We sought the biaxial strain in the (0001) plane at which the volume per atom of Ga2SeS (P3m1) reaches 21.888 Å³, within 0.080 Å³, using PBE+D3(BJ) calculations in VASP. Only the settings -4.5, -3, -1.5 and 0 % can be computed.

The first run, at -4.5 %, gave 21.403 Å³. So far the result is too low. It is known that stretching a crystal usually gives it more volume. The search therefore moves to -1.5 %. There the value is 22.454 Å³. The last two runs define a straight line that meets the target at roughly -3.1 %. The nearest setting we could use was -3 %, and it gave 21.930 Å³. This meets the tolerance. In total, the search required three runs.